# Finding the pressure that gives GaAl3N4 (P-4m2) the wanted lattice parameter a

For GaAl3N4 (P-4m2), I look for the pressure that brings the lattice parameter a to 3.074 Å, with a tolerance of 0.004 Å. Each run is a PBEsol calculation in VASP. The settings at which I am able to carry out runs are 0, 5, 10, 15 and 20 GPa.

At 0 GPa the calculation gives 3.120 Å. My result is too high at this point. Since pressure usually shortens the lattice parameters, the next setting should be 5 GPa. It gives 3.095 Å. If I draw a straight line through the last two results, it meets the target near 9.2 GPa. I run the closest available setting, 10 GPa, and obtain 3.073 Å. The result is close enough to the target, so I end the search after three runs.